Which share of P replaced by As brings the lattice parameter a of InBPN (P3m1) to 3.39 Å, within 0.01 Å, was established by successive PBEsol calculations with VASP. Only the settings 0, 25, 50, 75 and 100 % can be examined, as the runs are restricted to these values.

The value obtained at 25 %, the starting point, is 3.36 Å. To learn how the value responds, a second run at 75 % follows the first, too low, result. It gives 3.41 Å. A linear estimate based on the two most recent runs places the target near 55 %, so the next calculation is made at 50 %, the closest available setting. It yields 3.39 Å. This lies within the tolerance, and the search ended there.

In the table below, the runs described above appear in the sequence in which they were performed.

\begin{tabular}{lr}
\hline
share replaced (\%) & a (Å) \\
\hline
25 & 3.36 \\
75 & 3.41 \\
50 & 3.39 \\
\hline
\end{tabular}